We search 10 crystals that contain fluorine for a Fermi velocity of 6.597 ×10⁵ m/s within 0.200 ×10⁵ m/s, computing one candidate at a time with PBEsol in VASP.

The mean atomic mass is known for all candidates and appears in the following table.

```json
[
  {"candidate": "Cd2PF (R-3m)", "mean atomic mass (u)": 68.70},
  {"candidate": "Zn2PF (R-3m)", "mean atomic mass (u)": 45.18},
  {"candidate": "ZnCdNF (P3m1)", "mean atomic mass (u)": 52.70},
  {"candidate": "Hg2AsF (P3m1)", "mean atomic mass (u)": 123.78},
  {"candidate": "SrEuNF (R3m)", "mean atomic mass (u)": 68.15},
  {"candidate": "CuF (P6_3/mmc)", "mean atomic mass (u)": 41.27},
  {"candidate": "Ga2SbF (R-3m)", "mean atomic mass (u)": 70.05},
  {"candidate": "La2CF (R-3m)", "mean atomic mass (u)": 77.21},
  {"candidate": "Cu2NF (P-4m2)", "mean atomic mass (u)": 40.02},
  {"candidate": "Zn2NF (R3m)", "mean atomic mass (u)": 40.94}
]
```

We pick candidates with a simple rule that holds for crystals that contain fluorine: a higher mean atomic mass usually comes with a higher Fermi velocity.

For Zn2NF, the first candidate, you obtain 2.616 ×10⁵ m/s. To raise the value, you take La2CF, with a higher mean atomic mass (77.21 u), and obtain 5.622 ×10⁵ m/s. Too low, so you choose Hg2AsF, whose mean atomic mass is higher at 123.78 u. The calculation gives 6.460 ×10⁵ m/s. The value is close enough to 6.597 ×10⁵ m/s, so this crystal is the answer.